Below, the strain along [100] under uniaxial stress is varied for NiPdSiGe (Pm) until its volume per atom lies within 0.005 Å³ of 13.946 Å³. The calculations were done in VASP with r2SCAN. Keep in mind that runs exist for -3, -2, -1 and 0 % only.

We start at 0 %, which gives 14.053 Å³.

We know that stretching a crystal usually gives it more volume. With the value too high, the next run uses -2 % and gives 13.980 Å³.

The last two runs, joined by a straight line, point to about -2.9 %. The nearest available setting is -3 %. It gives 13.949 Å³.

With this result the target of 13.946 Å³ is met, and the search ends.